The aim is to find the pressure at which the lattice parameter a of Ti2GeC (P6_3/mmc) reaches 3.044 Å, within 0.003 Å. This is determined by a series of MACE-MPA-0 calculations in MACE 0.3.16. Calculations are available only at the following settings: 0, 3, 6, 9 and 12 GPa.

Starting at 12 GPa, one obtains 3.032 Å. So far the value is too low. It is known that pressure usually shortens the lattice parameters. The search therefore moves to 9 GPa, and the result is 3.045 Å. This agrees with the target of 3.044 Å within the tolerance, and the search ends after two runs. Exactly 3.044 Å would, by interpolation between the runs, correspond to a setting of about 9.23 GPa.